At which biaxial strain in the (010) plane does the mean nearest-neighbour distance of Zr2HfTa3N6 (Pmm2) reach 2.220 Å, within 0.001 Å? Calculations with PET-MAD-S 1.6 in UPET 0.3.1 are used to find it. The choice of setting is restricted to -1, -0.5, 0, +0.5 and +1 %.

A first calculation at 0 % yields 2.213 Å. Value too low. The correction follows from the fact that stretching a crystal usually moves its atoms apart, so +0.5 % is run next and gives 2.218 Å. Not yet far enough. The search continues to +1 %, where the result is 2.220 Å. This is within the tolerance, and the search ends after three runs.